### Strain along [110] under uniaxial stress required for a target mean nearest-neighbour distance in GaIn7Sb8 (P-4m2)

This search looks for the strain along [110] under uniaxial stress that gives GaIn7Sb8 (P-4m2) a mean nearest-neighbour distance of 2.7980 Å, with a tolerance of 0.0004 Å. All runs use PBEsol in VASP. The available settings are limited to -1.6, -0.8, 0, +0.8 and +1.6 %.

The search starts at -0.8 %, which gives 2.7940 Å. It is known that stretching a crystal usually moves its atoms apart. The value so far being too low, 0 % was chosen next and gave 2.7959 Å. A linear estimate from the last two results puts the target near +0.88 %. The closest setting is +0.8 %, which gives 2.7979 Å. The target of 2.7980 Å is met within the tolerance, and the search is complete.